Working out the share of Ga replaced by Al needed for a given volume per atom in ZnGa4CdO8 (F-43m)

We wanted to find the share of Ga replaced by Al at which ZnGa4CdO8 (F-43m) had a volume per atom of 10.338 Å³, give or take 0.050 Å³. For that we ran PBEsol+U in VASP. Only the settings 0, 25, 50, 75 and 100 % are admissible for the calculations.

At 0 %, the starting point, the calculation gave 10.900 Å³. That first run, at the outermost setting, gave a value that was too high. Nothing lay past it, so we went the other way to 25 %, and the result was 10.664 Å³. Joining the last two results with a straight line pointed to about 60 % for the target. The run at 50 %, the nearest available setting, gave 10.430 Å³. The direction was right but the step was too short. The next run, further on at 100 %, gave 9.973 Å³. The target lay between the results at 50 % and 100 %, so the next run was at 75 %, between the two. It gave 10.199 Å³. In the end no setting worked. The target of 10.338 Å³ lay between the results for 50 % and 75 %, which were neighbours, but neither result fell within the tolerance. The closer one was 50 %, with 10.430 Å³. A straight line between the two results reached the target at about 60 %.